**On the pressure required for a target maximum zone-centre phonon frequency without LO shift in CO2 (Cmce)**

The aim is to find the pressure that brings the maximum zone-centre phonon frequency without LO shift of CO2 (Cmce) to 2412.15 cm⁻¹ within 0.50 cm⁻¹, using r2SCAN+rVV10 calculations performed in VASP. The available runs are restricted to the settings 0, 0.5, 1 and 2 GPa.

Starting at 0 GPa, the calculation returns 2409.38 cm⁻¹.
Because the initial run was made at the extreme setting and its value was too low, the search could continue in one direction only. At 1 GPa the value is 2414.53 cm⁻¹.
From the last two runs, a linear estimate puts the target at approximately 0.54 GPa. The next run is therefore at 0.5 GPa, the nearest setting available, and gives 2412.06 cm⁻¹.
The run at 0.5 GPa gives 2412.06 cm⁻¹ and thus meets the target of 2412.15 cm⁻¹, after three runs.